The question is which of 11 crystals that contain mercury has a formation energy of -0.30 eV/atom, within 0.02 eV/atom. We calculate the formation energy with PBEsol in the unnamed code, one candidate at a time. For each candidate the mean atomic mass is already available, as listed below.

```
candidate	mean atomic mass (u)
Zn3Hg3Se2S4 (P3m1)	90.34
ZnCd2Hg2S5 (Cm)	85.17
Zn7HgTe2Se6 (Amm2)	86.70
Ba2CrHgS4 (P4/mmm)	81.94
VHgPb3P4 (P-43m)	110.78
ZnCd3Hg2Te6 (P3m1)	130.78
CdCu2HgS4 (P3m1)	71.04
TiCu2HgTe4 (I-42m)	110.74
Hg3Te2Se (Imm2)	155.99
Hg2TeS (Pmmn)	140.21
Hg2SnS3 (P-3m1)	102.68
```

Earlier results for crystals that contain mercury show that those with a higher mean atomic mass mostly have a higher formation energy. That gives us a way to choose the next candidate. We start with Hg2TeS, and its formation energy comes out at -0.06 eV/atom. The result is above the target, so we pick a crystal with a lower mean atomic mass, namely ZnCd3Hg2Te6 at 130.78 u, and get -0.29 eV/atom. Since the result is within the tolerance of the target value, this is the crystal we wanted.